We ask which of 13 crystals of three elements has a density of 6.7 g/cm³, within 0.3 g/cm³, and calculate the density one candidate at a time with PET-OMat-S+D3(BJ) in UPET 0.3.1.

The known mean atomic mass of all candidates appears in the table below.

<table>
<tr><th>candidate</th><th>mean atomic mass (u)</th></tr>
<tr><td>AlBN2 (Pmm2)</td><td>16.45</td></tr>
<tr><td>AlGa2P3 (Imm2)</td><td>43.23</td></tr>
<tr><td>MgTiO3 (R-3)</td><td>24.03</td></tr>
<tr><td>TiPtSi (Pnma)</td><td>90.34</td></tr>
<tr><td>SiGeN2 (P3m1)</td><td>32.18</td></tr>
<tr><td>Ti3GeO8 (P312)</td><td>28.69</td></tr>
<tr><td>InBiS3 (R3m)</td><td>84.00</td></tr>
<tr><td>WMoS4 (Pmmn)</td><td>68.01</td></tr>
<tr><td>CaReH9 (P6_3/mmc)</td><td>21.40</td></tr>
<tr><td>GaInAs2 (P3m1)</td><td>83.60</td></tr>
<tr><td>Ru4SiGe3 (R3)</td><td>81.28</td></tr>
<tr><td>Sn2Se3S (P2_1/m)</td><td>84.40</td></tr>
<tr><td>HgPbI4 (P3m1)</td><td>152.56</td></tr>
</table>

Among crystals of three elements, a higher mean atomic mass mostly goes with a higher density, according to earlier results. The search uses this to pick the next candidate. For CaReH9, the first candidate, we obtain a density of 4.5 g/cm³. Too low. The next candidate, WMoS4, has a higher mean atomic mass (68.01 u) and yields 6.4 g/cm³. The search therefore ends with this crystal after two runs.